### Finding the biaxial strain in the (100) plane that gives Zn5Se3S2 (I-4m2) a desired band gap

This section seeks the biaxial strain in the (100) plane at which Zn5Se3S2 (I-4m2) attains a band gap of 2.49 eV, to within 0.01 eV, using HSE06 as implemented in VASP 6.6.1. The calculations start from crystal structures that had already been relaxed with PBE. Calculations are available only at 0, +0.5, +1 and +1.5 %, so the answer can be given only in terms of these settings.

The first setting tried is 0 %, which gives 2.56 eV. The opening run used a setting at the limit of the range, and its value turned out to be too high. This left only one side of the range open, so the search moved on to +1 %, where the value was 2.44 eV. A straight line through the last two runs reaches the target at about +0.58 %. The nearest available setting is +0.5 %, which gives 2.50 eV. Since this agrees with the target of 2.49 eV within the tolerance, no further runs are needed.